The question is which pressure brings the lattice parameter b of Al6CoCu4Ru (P2/m) to 4.698 Å, within 0.003 Å. Calculations with PW91 in SIESTA answer it. The set of possible settings is limited to 0, 1.5, 3, 4.5 and 6 GPa.

First setting: 0 GPa. Result: 4.759 Å. So far the result is too high. Since pressure usually shortens the lattice parameters, the next setting is 3 GPa. It gave 4.728 Å.

A straight line through the last two runs reaches the target near 5.9 GPa. The nearest available setting is 6 GPa. It gives 4.700 Å. This meets the target of 4.698 Å within the tolerance. The search stops after three runs.